In this example we had 9 crystals that contain aluminium and wanted to find one with a minimum optical phonon frequency of 67.22 cm⁻¹, within 4.00 cm⁻¹. We calculated the minimum optical phonon frequency with r2SCAN in VASP 6.6.1, one candidate at a time. The following table shows the volume per atom for each candidate, taken from earlier calculations.

| candidate | structure | volume per atom (Å³) |
|---|---|---|
| Al3Ag | P4/mmm | 16.212 |
| Al4P3N | P-43m | 17.370 |
| Al2InP3 | I-4m2 | 22.083 |
| Al3InAs4 | I-42m | 24.099 |
| Al2Cu | P-3m1 | 14.255 |
| AlGaPN | Pmm2 | 15.120 |
| AlAuTe2 | I-42d | 29.962 |
| NbAlO4 | P2/c | 10.022 |
| Al2GaInP4 | P3m1 | 21.665 |

We used a trend seen in earlier results for crystals that contain aluminium: those with a larger volume per atom mostly had a lower minimum optical phonon frequency. This guided which candidate we picked. Our first calculation was for AlGaPN, which gave 155.62 cm⁻¹. The result was above the target. We therefore picked Al3InAs4, with a larger volume per atom of 24.099 Å³, and got 84.25 cm⁻¹. Since the value was too high, the next candidate needed a larger volume per atom. We took AlAuTe2 (29.962 Å³), which gave 19.95 cm⁻¹. After three runs, the search ended without finding the crystal. The results, together with the rule we followed, put its volume per atom between 24.099 Å³ and 29.962 Å³. None of the remaining candidates lay in that window. The nearest value we obtained was 84.25 cm⁻¹, for Al3InAs4.